### Candidates among crystals of space group Cm with a prescribed longitudinal speed of sound

Among 16 crystals of space group Cm, one with a longitudinal speed of sound of 4.902 km/s, within 0.200 km/s, was searched for by calculating candidates one by one with PBEsol in VASP. Known values of the mean atomic mass for all candidates are given in the following table.

\begin{tabular}{lr}
\hline
candidate & mean atomic mass (u) \\
\hline
Mg2Zn3CdO6 & 37.76 \\
AlGaIn2As3P & 72.76 \\
B3SbAsP & 43.35 \\
Mg2TiSiO6 & 22.06 \\
Al4As3P & 45.46 \\
AlGa2As3 & 65.20 \\
AlGaInN3 & 42.26 \\
Cd4TeSe3 & 101.77 \\
AlGaB2N4 & 21.79 \\
Ga2Se2S & 65.89 \\
Al3Ga3Sb2As3P & 65.78 \\
Mg2ZnAl3Sb3Te3 & 78.58 \\
Cs2Ge2Br3Cl3 & 75.71 \\
Al2GaIn2P5 & 50.82 \\
Ba2CuAgO3 & 70.58 \\
Na2In2SeS3 & 56.35 \\
\hline
\end{tabular}

In earlier results for crystals of space group Cm, those with a higher mean atomic mass were mostly found to have a lower longitudinal speed of sound, and the candidates were selected accordingly. For Al2GaIn2P5, the first candidate, the calculated longitudinal speed of sound is 5.888 km/s. Next, AlGa2As3 was chosen for its higher mean atomic mass of 65.20 u, since the previous value was too high. It yields 5.155 km/s. Assuming a linear relation between the last two points, the target corresponds to a mean atomic mass of roughly 70.16 u. Among the candidates left, Ba2CuAgO3 is closest at 70.58 u, and it yields 3.588 km/s. From the last two results, a straight line meets the target at a mean atomic mass of roughly 66.07 u. Among those left, Ga2Se2S is nearest with 65.89 u, and its result is 3.628 km/s. Next, Al3Ga3Sb2As3P was chosen for its lower mean atomic mass of 65.78 u, since the previous value was too low. It yields 5.096 km/s. Since its value matches the target of 4.902 km/s within the tolerance, this crystal is the one that was looked for.